**The band gap of crystals of space group I4mm that contain oxygen: a search for a given value**

Which of 14 crystals of space group I4mm that contain oxygen has a band gap of 3.297 eV, within 0.100 eV, is examined here with PBE in VASP, the band gap being calculated for one candidate at a time.

The formation energy of each candidate, known from earlier calculations, is listed in the following table.

| candidate | formation energy (eV/atom) |
|---|---|
| Mg2ZnHgO4 | −1.62 |
| BaSrZr2O6 | −3.30 |
| LaLuMgO4 | −3.07 |
| BaLaScO4 | −3.21 |
| La3PrCl4O4 | −3.17 |
| TaSbO5 | −1.91 |
| CaYAlO4 | −3.21 |
| Ca3HfMoO7 | −2.79 |
| NbMoO5 | −2.21 |
| RbLaIrO4 | −1.76 |
| YGaPbO4 | −2.12 |
| SrLaInO4 | −2.50 |
| HfMoO5 | −2.51 |
| Rb6PbO5 | −1.06 |

In earlier results for crystals of space group I4mm that contain oxygen, crystals with a higher formation energy were mostly found to have a smaller band gap, and this was taken into account in choosing the next candidate.

A value of 1.595 eV is found for the first candidate, YGaPbO4.

This result is too low, so a crystal with a lower formation energy is taken next: LaLuMgO4, with a formation energy of −3.07 eV/atom. It gives 2.966 eV.

A linear estimate from the two most recent results suggests a formation energy of roughly −3.30 eV/atom. The closest candidate left is BaSrZr2O6, at −3.30 eV/atom, which yields 3.253 eV.

The search ends with BaSrZr2O6, whose value of 3.253 eV satisfies the target, after three runs.